## Screening crystals that contain palladium for a given value of Young's modulus

Which of 15 crystals that contain palladium has a Young's modulus of 72 GPa, within 6 GPa? The Young's modulus is calculated with MACE-MPA-0 in MACE, one candidate at a time. Earlier calculations provide the volume per atom for every candidate, as listed in the table.

```json
[
  {"candidate": "Pd3PtSi2Ge2 (Cm)", "volume per atom (Å³)": 15.668},
  {"candidate": "PdPtS2 (P2/m)", "volume per atom (Å³)": 19.192},
  {"candidate": "PdPtSi2 (Pmc2_1)", "volume per atom (Å³)": 14.983},
  {"candidate": "Co6NiPd (Pmm2)", "volume per atom (Å³)": 11.543},
  {"candidate": "BaPdO2 (P4/mmm)", "volume per atom (Å³)": 16.738},
  {"candidate": "NiPd3Pt4Si8 (Pm)", "volume per atom (Å³)": 14.688},
  {"candidate": "Pd3Ir (P2_1/m)", "volume per atom (Å³)": 15.035},
  {"candidate": "Pd3Pt3Si2Ge (P-6)", "volume per atom (Å³)": 15.048},
  {"candidate": "CoPdRuSi6 (I4mm)", "volume per atom (Å³)": 14.643},
  {"candidate": "Pd7RhMo (Fmm2)", "volume per atom (Å³)": 15.237},
  {"candidate": "PdS (rock salt)", "volume per atom (Å³)": 16.234},
  {"candidate": "Zr3CoPd2Ge3 (Amm2)", "volume per atom (Å³)": 16.745},
  {"candidate": "Pd3Pt2 (C2/m)", "volume per atom (Å³)": 15.476},
  {"candidate": "Fe2PdPt (Pmmm)", "volume per atom (Å³)": 14.073},
  {"candidate": "Co3Pd (Pmmm)", "volume per atom (Å³)": 12.237}
]
```

Since earlier results for crystals that contain palladium show that those with a larger volume per atom mostly have a lower Young's modulus, the volume per atom of each candidate offered a guide to where its Young's modulus would lie.

The first candidate is Zr3CoPd2Ge3, and its Young's modulus comes out as 190 GPa.

The result is too high. Turning to a larger volume per atom, the next candidate is PdPtS2 (19.192 Å³), which gives 72 GPa.

With this, the search has found the crystal it was looking for after two runs.